Calculations with MACE-MPA-0 in MACE are used to answer one question: at which strain along [0001] under uniaxial stress does Rb3BrCl2 (P-6m2) reach a volume per atom of 38.972 Å³, within 0.050 Å³? The available settings are limited to -2.4, -1.2, 0, +1.2 and +2.4 %. Other settings cannot be computed.

The first run, at −1.2 %, gives 38.443 Å³. Here the result is too low. Since stretching a crystal usually gives it more volume, we can tell where to look rather than guess. The next run uses 0 %, and it yields 38.695 Å³.

A linear estimate from the last two runs puts the target at about +1.3 %. The closest setting we can use is +1.2 %, and it gives 38.953 Å³. The result lies within the tolerance, so no further runs are needed.